Which of 12 crystals of space group P-3m1 has a Fermi velocity of 10.371 ×10⁵ m/s, within 0.300 ×10⁵ m/s? The Fermi velocity is calculated with PW91 in FLEUR, one candidate at a time. Before these calculations, the structures had been relaxed with PBE.

The following table gives the mean atomic mass, known in advance, for all candidates:

| candidate | mean atomic mass (u) |
|---|---|
| NiAuSn2 | 123.27 |
| SiSn | 73.40 |
| CuAgSn2 | 102.21 |
| WMoN2 | 76.95 |
| FeCo2 | 57.90 |
| AuPtSn2 | 157.37 |
| HfTiN2 | 63.59 |
| AgAuSn2 | 135.56 |
| HfVN2 | 64.36 |
| TiWSe2 | 97.41 |
| HfRuN2 | 76.89 |
| NiAgSn2 | 101.00 |

Earlier results for crystals of space group P-3m1 show that a higher mean atomic mass mostly goes with a higher Fermi velocity. This guides the choice among these candidates.

The first candidate is HfVN2. Its Fermi velocity comes out at 3.213 ×10⁵ m/s.

The result is below the target, so we pick a crystal with a higher mean atomic mass. This is AgAuSn2, with 135.56 u. It yields 10.185 ×10⁵ m/s.

This crystal meets the target. No further candidates are needed.